**Searching among crystals of space group P3m1 that contain arsenic for a chosen minimum direct gap**

The aim is to find which of 14 crystals of space group P3m1 that contain arsenic has a minimum direct gap of 0.47 eV, within 0.05 eV. The minimum direct gap is calculated with PBE in GPAW, one candidate at a time. The calculations start from structures that had previously been relaxed with PBEsol. Each candidate's mean atomic mass, which is already available, is given in the table below.

| candidate | mean atomic mass (u) |
|---|---|
| Al2GaAs3 | 58.1 |
| Al2GaAs2P | 50.8 |
| Zn2AsI | 83.1 |
| In2AsP | 83.9 |
| Ga3As2P | 65.0 |
| Ga2BAs3 | 62.5 |
| AlInAsP | 61.9 |
| AlInAs2 | 72.9 |
| Al2InAs3 | 65.6 |
| AlGa2As2P | 57.9 |
| Al2BAs3 | 48.3 |
| Y2AsN | 66.7 |
| AlGa7As8 | 69.7 |
| Al5GaAs6 | 54.5 |

Among crystals of space group P3m1 that contain arsenic, a higher mean atomic mass has mostly gone together with a smaller minimum direct gap in earlier results, and the search uses this as a guide.

The search starts with AlInAsP. Its calculated minimum direct gap is 1.26 eV. Since the last result is too high, Zn2AsI is chosen next for its higher mean atomic mass of 83.1 u. The calculation gives 0.35 eV. Since the last result is too low, AlInAs2 is chosen next for its lower mean atomic mass of 72.9 u. The calculation gives 0.52 eV. The result falls within the tolerance, so this crystal is the one sought, found after three runs.